The aim here is to find the strain along [0001] under uniaxial stress at which BN (P6_3/mmc) attains a band gap of 3.39 eV, to within 0.01 eV. The band gap is computed with rev-vdW-DF2 in Quantum ESPRESSO 7.5. Calculations are available only at the following settings: -2.4, -1.6, -0.8 and 0 %.

We begin at 0 %, where the calculation yields 3.47 eV. Starting from an end setting, the search obtained a value above the target, so only settings on the opposite side remain under consideration. Of these, -1.6 % is taken next and gives 3.39 eV. With the result now inside the tolerance, the search ends. It required two runs in all.